The aim here is to find the pressure at which GaCuSe2 (chalcopyrite) has a width of the top valence band of 0.97 eV to within 0.02 eV. We address this with r2SCAN in the unnamed code. Runs are available at 0, 1.8, 4.2, 9, 18, 30 and 45 GPa and at no other settings.

Beginning at 0 GPa, we find 0.93 eV. Because the first run was already at a limit of the range and came out too low, the remaining choices all fall on one side. 1.8 GPa was next in line and produced 0.98 eV. This meets the target of 0.97 eV within the tolerance, which concludes the search. For exactly 0.97 eV, interpolating between the runs gives a setting of about 1.44 GPa.